### SiGe5 (Imm2): finding the strain along [100] under uniaxial stress that gives a chosen density

Which strain along [100] under uniaxial stress gives SiGe5 (Imm2) a density of 4.91 g/cm³, within 0.01 g/cm³? To find out, we ran PBEsol calculations in GPAW at several settings. Only the settings -3, -2, -1 and 0 % were available for the runs.

The first run, at 0 %, gives 4.82 g/cm³. With the value too low, the choice of the next setting follows from the fact that stretching a crystal usually lowers its density. Accordingly, -2 % is tried next, and it yields 4.88 g/cm³. Drawing a straight line through the two most recent points gives roughly -3.0 % for the target. The closest setting we can use is -3 %, and it yields 4.91 g/cm³. This is within the tolerance, and the search ends with three runs in total.

For reference, every run from the preceding steps is collected here in chronological order.

| strain (%) | density (g/cm³) |
|---|---|
| 0 | 4.82 |
| -2 | 4.88 |
| -3 | 4.91 |